At which biaxial strain in the (11-20) plane does the volume per atom of SiGe (R3m) attain 21.445 Å³, within a tolerance of 0.040 Å³? This question is addressed by MACE-MPA-0 calculations in MACE. In the present work, only the settings -3, -2, -1 and 0 % were accessible to calculation.

The search starts at -2 % and returns 21.186 Å³. The current value is too low. As stretching a crystal usually gives it more volume, the appropriate next setting is 0 %, for which the calculation returned 21.766 Å³.

A linear estimate based on the last two runs places the target near -1.1 %. The closest available setting is -1 %, which yields 21.469 Å³. The result agrees with the target of 21.445 Å³ within the tolerance, which concludes the search.